Which of 8 crystals that contain calcium has a band gap of 2.1 eV, within 0.1 eV? The band gap is calculated for one candidate at a time, with vdW-DF2 in SIESTA. Prior to these calculations, all structures were relaxed with PBEsol. Known values of the mean atomic mass for the candidates are given in the following table.

| candidate | mean atomic mass (u) |
|---|---|
| CaLiAlF6 (P-31m) | 20.89 |
| SrCaScTcO6 (F-43m) | 36.56 |
| CaCdS2O8 (Amm2) | 28.72 |
| CaHfPt10 (P6/mmm) | 180.78 |
| SrCaScReO6 (F-43m) | 45.49 |
| CaLiAlF6 (P312) | 20.89 |
| SrCaZr2O6 (Amm2) | 40.61 |
| CaLa2S4 (I-42d) | 63.73 |

Among crystals that contain calcium, a higher mean atomic mass has mostly been found together with a smaller band gap in earlier results, and the selection was guided accordingly.

1. The first candidate is CaLiAlF6 (P-31m), and its band gap comes out as 2.6 eV.
2. With the result too high, CaCdS2O8 is taken next, as its mean atomic mass of 28.72 u is higher. It gives 3.5 eV.
3. The result for CaCdS2O8 has moved away from the target, against the rule of thumb, so the mean atomic mass is not all that counts. The search is continued. Since the value is too high, a candidate with a higher mean atomic mass is chosen. CaLa2S4 (63.73 u) gives 2.1 eV.

The target of 2.1 eV is matched within the tolerance by this crystal, and the search was closed after three runs.